### Matching the minimum direct gap to a target across crystals of three elements

Among 13 crystals of three elements, which reaches a minimum direct gap of 1.6 eV to within 0.1 eV? Quantum ESPRESSO calculations with LDA, one candidate at a time, will tell.

The mean atomic mass of each candidate, known beforehand, is listed below.

\begin{tabular}{lrr}
\hline
candidate & structure & mean atomic mass (u) \\
\hline
Hf2GeN4 & P2\_1/m & 69.4 \\
Si3SnO8 & P3m1 & 27.6 \\
RbTlO2 & R-3m & 80.5 \\
Si3GeO8 & C2 & 23.7 \\
Mg3Cd5O8 & Pm & 47.7 \\
Sr2IN & R-3m & 79.0 \\
LaAlH6 & R-3m & 21.5 \\
La5YO9 & P3m1 & 61.8 \\
Sc2CdSe4 & I-4 & 74.0 \\
MgCdSe2 & P3m1 & 73.7 \\
Ga3AsP2 & I-4m2 & 57.7 \\
AlGa4Sb5 & R3m & 91.5 \\
NaSbO3 & R3c & 38.5 \\
\hline
\end{tabular}

Earlier results for crystals of three elements show that those with a higher mean atomic mass mostly have a smaller minimum direct gap. This guides the choice of candidates.

First run: Si3SnO8, giving 3.2 eV.

Too high, so next comes a crystal with a higher mean atomic mass: Ga3AsP2, at 57.7 u. It gives 1.3 eV.

Linear estimate: mean atomic mass ≈ 52.9 u. Closest remaining candidate: Mg3Cd5O8, at 47.7 u. Result: 0.3 eV.

With Mg3Cd5O8 the result moved the wrong way, which shows that the mean atomic mass does not account for everything. Since that is too low, NaSbO3, with a lower mean atomic mass of 38.5 u, is next. Result: 1.6 eV.

This crystal is the one sought, and the search ends here.